The question addressed here is which of 14 films with (110) faces that contain oxygen reaches a band gap of 2.09 eV, allowing a deviation of 0.20 eV. Candidates were calculated singly with PBEsol in GPAW. For each candidate, the mean nearest-neighbour distance has already been calculated. These values are collected below.

```
candidate       crystal structure                    film  mean nearest-neighbour distance (Å)
MgZnO2(110)                     –  8 Å, Zn at the surface                                 2.11
Ge2N2O(110)                Cmc2_1                   4.9 Å                                 1.78
Mg2CdO3(110)               I4/mmm                   8.9 Å                                 2.13
Mg2ZnHgO4(110)                  –  8 Å, Hg at the surface                                 2.09
NaNO2(110)                   Imm2                  14.8 Å                                 1.55
CaSO4(110)                  F-43m                   9.0 Å                                 1.59
CdO(110)              zinc blende                   7.2 Å                                 2.12
Mg2Cd3O5(110)                   –  8 Å, Mg at the surface                                 2.16
TaBiO4(110)              I4_1/amd                   7.9 Å                                 1.93
IrO2(110)                    Pa-3                   3.4 Å                                 1.88
TiRuO4(110)                I4_1md                   9.3 Å                                 1.86
GeSnO4(110)                I4_1md                   4.6 Å                                 1.88
HfSiO4(110)              I4_1/amd                   4.7 Å                                 1.74
HfTiO4(110)                I4_1md                   9.4 Å                                 1.89
```

Among films with (110) faces that contain oxygen, a larger mean nearest-neighbour distance has in earlier results mostly gone together with a smaller band gap, and the search makes use of this. The value obtained for Mg2Cd3O5(110), the starting candidate, is 0.00 eV. The next candidate is IrO2(110), selected for its smaller mean nearest-neighbour distance of 1.88 Å, since the previous value was too low. Its result is 0.00 eV. The value lies below the target. CaSO4(110), whose mean nearest-neighbour distance is smaller at 1.59 Å, is therefore calculated next and gives 4.20 eV. Linear estimate from the last two results: a mean nearest-neighbour distance of about 1.74 Å. The closest remaining candidate is HfSiO4(110), at 1.74 Å. It gives 3.98 eV. As the result exceeds the target, the search moves to a larger mean nearest-neighbour distance. The next candidate, TiRuO4(110) (1.86 Å), yields 0.00 eV. Linear estimate from the last two points: target at a mean nearest-neighbour distance of about 1.80 Å. Closest remaining candidate: Ge2N2O(110), at 1.78 Å. Result: 1.94 eV. The result falls within the tolerance, so this crystal is the one that was looked for, and the search ends after six runs.